## TiO2 (I4_1/amd): solving for the biaxial strain in the (001) plane at a wanted minimum direct gap

For TiO2 (I4_1/amd), I searched for the biaxial strain in the (001) plane that gives a minimum direct gap of 5.19 eV within 0.02 eV, using r2SCAN0 in the unnamed code. The structures had been relaxed with PBEsol beforehand. The setting can only take the values -3, -1.5, 0, +1.5 and +3 %.

Starting at 0 % gives 5.07 eV. Below the target, and one run cannot tell which way to move. At +1.5 %: 4.97 eV. From a linear estimate the target lies at about -1.8 %, so next is -1.5 %, the closest available. It gives 5.19 eV. The target was 5.19 eV, and this result is within the tolerance, which ends the search.

The table below lists every run from this procedure in the order it was carried out.

```
strain (%)  minimum direct gap (eV)
0                              5.07
1.5                            4.97
-1.5                           5.19
```